### Minimum direct gap of Zn2GaIn3O8 (R-3m) as a function of biaxial strain in the (0001) plane: locating a target value

For Zn2GaIn3O8 (R-3m), the biaxial strain in the (0001) plane is sought at which the minimum direct gap equals 1.306 eV within 0.020 eV. The search uses PBEsol as implemented in Quantum ESPRESSO. Calculations can be run only at the following settings: -2.4, -1.2, 0, +1.2 and +2.4 %.

At 0 %, the starting point, the result is 1.461 eV. That is too high, but which way to go is not yet known from one run. A trial at +2.4 % gives 1.258 eV. The runs at 0 % and +2.4 % now bracket the target. A run at the intermediate setting +1.2 % gives 1.368 eV. Between the adjacent settings +1.2 % and +2.4 % the result crosses 1.306 eV, but neither result is within tolerance, so no available setting qualifies. The closest is +2.4 % (1.258 eV). Interpolating linearly between them gives an estimate of about +1.9 %.